We look for the share of Hf replaced by Zr at which HfB2 (P6/mmm) has a maximum zone-centre vibration frequency of 738.91 cm⁻¹. A difference of 1.00 cm⁻¹ is allowed. The runs use PET-OMAD-S in UPET 0.3.1. The choice is limited to 0, 33.3, 66.7 and 100 %. A run at a setting in between is not possible.

We begin with 33.3 % and obtain 756.41 cm⁻¹. This is too high. One run does not show which way to go, so we try 0 %. It gives 762.33 cm⁻¹. The direction was wrong. We turn around and try 66.7 %. It gives 749.39 cm⁻¹. This is closer, but still short of the target. The next run is at 100 %, further on. The result is 739.56 cm⁻¹. This is close enough to 738.91 cm⁻¹. The search ends after four runs.